Tuning the maximum zone-centre phonon frequency without LO shift of WMoSe2S2 (P-6m2) through the biaxial strain in the (0001) plane

This section searches for the biaxial strain in the (0001) plane at which WMoSe2S2 (P-6m2) has a maximum zone-centre phonon frequency without LO shift of 424.11 cm⁻¹, within 0.50 cm⁻¹. The runs use PBE+D3(BJ) in VASP 6.6.1. Results are available for -1, -0.5, 0, +0.5 and +1 %, and nowhere in between.

The search opens with a run at -1 %, which gives 429.16 cm⁻¹. A first run at the edge of the range gave a value that was too high. Because settings remain on one side only, -0.5 % is tried next. It gives 426.61 cm⁻¹. Drawing a straight line through the last two results puts the target near -0.01 %. The closest setting on offer, 0 %, gives 424.07 cm⁻¹. The run at 0 % meets the target with 424.07 cm⁻¹. In total, three runs were needed.